### Finding the strain along [1-100] under uniaxial stress at which BaSi2 (CdI2 type) reaches a target Fermi velocity

At which strain along [1-100] under uniaxial stress does the Fermi velocity of BaSi2 (CdI2 type) reach 5.904 ×10⁵ m/s, within 0.005 ×10⁵ m/s? Runs with r2SCAN in GPAW answer this. Runs are restricted to -3, -2, -1 and 0 %, and the search is confined to these settings.

At 0 %, the first calculation gives 5.808 ×10⁵ m/s. The search began at the limit of the available settings, and the result there was too low. With only one direction left open, the next run took -2 % and returned 5.871 ×10⁵ m/s.

The last two runs, joined by a straight line, point to about -3.0 %. At -3 %, the nearest available setting, the result is 5.902 ×10⁵ m/s. Since the result is within the tolerance, the search ends.